At which biaxial strain in the (0001) plane does the volume per atom of Al7As5P2 (R3m) come to 22.94 Å³, within 0.03 Å³? To answer this, PBE calculations are run in VASP 6.6.1 at several settings. Only the settings -1, -0.5, 0, +0.5 and +1 % can be computed.

Starting at 0 %, the calculation returns 22.74 Å³.

Because stretching a crystal usually gives it more volume, and the value so far is too low, the workflow moves to +1 %. This run gives 23.10 Å³.

From the last two runs, a linear estimate puts the target at about +0.56 %. The run is made at +0.5 %, the nearest available setting, and gives 22.93 Å³.

This value matches 22.94 Å³ within the tolerance, which ends the search.